Which shear strain between [100] and [010] gives GaAlSb2 (Pmc2_1) a minimum direct gap of 0.844 eV, within 0.010 eV? This is determined with HSE06@PBE in GPAW. The structures used here were relaxed with PBE in advance. Runs are possible only at the following settings: 0, +1.8, +3.6 and +5.4 %.

First run at +1.8 %: 0.916 eV. Too high. With one run the direction is unknown, so a second run is made at +3.6 %: 0.843 eV. That is close enough to the target, so the search stops here.